Which of 10 crystals that contain hafnium has a density of states near the Fermi level of 0.80 states/eV per atom, within 0.01 states/eV per atom? The density of states near the Fermi level is calculated with vdW-DF-cx in SIESTA, one candidate at a time. The geometries come from an earlier relaxation with PBEsol.

The mean atomic mass of each candidate is already known:

| candidate | structure | mean atomic mass (u) |
|---|---|---|
| Sr2HfNbO6 | P4/mmm | 54.3 |
| ZrHf3C2N2 | Pm | 84.8 |
| Zr2HfN3 | Immm | 67.2 |
| Hf5MoC4 | P-3m1 | 103.6 |
| ZrHf5 | P-6m2 | 163.9 |
| Hf2TiCN2 | P3m1 | 74.1 |
| Zr3HfWC5 | R3m | 69.6 |
| ZrHfC | R3m | 93.9 |
| HfTaC2 | R-3m | 95.9 |
| HfTiSi2 | Pmc2_1 | 70.6 |

Among crystals that contain hafnium, a higher mean atomic mass has mostly gone with a higher density of states near the Fermi level in earlier results, and the choice follows this. First: Sr2HfNbO6, with a density of states near the Fermi level of 0.22 states/eV per atom. Too low, so next is ZrHf5, with its higher mean atomic mass (163.9 u). It comes out at 0.81 states/eV per atom. That matches the target of 0.80 states/eV per atom, so this is the crystal sought. The search ends after two runs.